The search is for one of 10 crystals that contain sulfur with a minimum direct gap of 0.46 eV, give or take 0.06 eV. Each candidate is calculated in turn with rev-vdW-DF2 in Quantum ESPRESSO 7.5. For the geometry, an earlier relaxation with r2SCAN was used. What we already know is the mean atomic mass of each crystal:

| candidate | structure | mean atomic mass (u) |
|---|---|---|
| Cd2TeS | Cm | 96.12 |
| InTlS2 | I4/mcm | 95.83 |
| Zn2SeS | Cm | 60.45 |
| Zn2TeS | Cm | 72.60 |
| ZnS | zinc blende | 48.72 |
| Pb2SeS | R-3m | 131.36 |
| LaCuTeS | P2_1/c | 90.53 |
| PtS | P4_2/mmc | 113.57 |
| Pb2TeS | Cm | 143.51 |
| Mg2TeS | Cm | 52.07 |

Among crystals that contain sulfur, a higher mean atomic mass has mostly gone together with a smaller minimum direct gap in earlier results. That helps decide which candidate to try.

Our first calculation, for InTlS2, gives 0.87 eV. That is too high, so the next pick has a higher mean atomic mass: PtS, at 113.57 u. It gives 0.41 eV. That matches the target of 0.46 eV, so this crystal is the one the search was after.